Search among crystals of space group Imm2 for a target mean nearest-neighbour distance

Among 9 crystals of space group Imm2, we look for one with a mean nearest-neighbour distance of 2.4517 Å within 0.0200 Å. The mean nearest-neighbour distance is calculated for one candidate at a time with r2SCAN in VASP.

The mean atomic mass of each candidate is already known and is listed below.

| candidate | mean atomic mass (u) |
|---|---|
| Al2B3As2P3 | 32.92 |
| Si3Ge5Pb2 | 86.18 |
| SiGe3 | 61.49 |
| ZrNb2CN2 | 52.84 |
| Ta3N5 | 76.61 |
| Zr8TeSe3N8 | 60.32 |
| TiNbO4 | 34.13 |
| Ta2W2Si7Ge | 83.23 |
| BaSr3Ni4O8 | 47.68 |

Earlier results for crystals of space group Imm2 show that those with a higher mean atomic mass mostly have a larger mean nearest-neighbour distance. This guides the choice among the candidates.

Starting with ZrNb2CN2, the result is 2.2100 Å.

This result is too low, so the next candidate should have a higher mean atomic mass. It is Ta3N5, with a mean atomic mass of 76.61 u, and gives 2.0178 Å.

Ta3N5 does not follow the rule of thumb, as its result moved away from the target. Other factors besides the mean atomic mass play a role. Since the value is too low, Si3Ge5Pb2 is taken next for its higher mean atomic mass of 86.18 u. The result is 2.4651 Å.

The result agrees with the target of 2.4517 Å within the tolerance. This crystal is the one looked for.